**The mean nearest-neighbour distance of crystals that contain barium: selection of a crystal with the wanted value**

Sought is the crystal among 8 crystals that contain barium with a mean nearest-neighbour distance of 2.96 Å, within 0.04 Å. The mean nearest-neighbour distance is calculated one candidate at a time with PET-OMAD-S in UPET 0.3.1.

For each candidate, the known mean atomic mass is given in the following table.

| candidate | structure | mean atomic mass (u) |
|---|---|---|
| BaSrZr2S6 | P-6m2 | 59.98 |
| BaSrHf2O6 | I-42m | 67.79 |
| BaAgBi | P6_3/mmc | 151.39 |
| Ba3BiN | P6_3/mmc | 127.00 |
| BaSr3O4 | Pm-3m | 58.02 |
| BaSrPb6 | Fm-3m | 183.52 |
| BaGe2Pb | C2/m | 122.45 |
| BaBi3 | Cu3Au type | 191.07 |

The choice is guided by a trend seen in earlier results for crystals that contain barium: the mean atomic mass and the mean nearest-neighbour distance mostly rise together.

The search starts with BaSr3O4, for which 2.62 Å is obtained. Too low. A higher mean atomic mass is chosen next, that of BaGe2Pb (122.45 u), which yields 2.98 Å. The search among the crystals ends here, since this one fulfils the condition.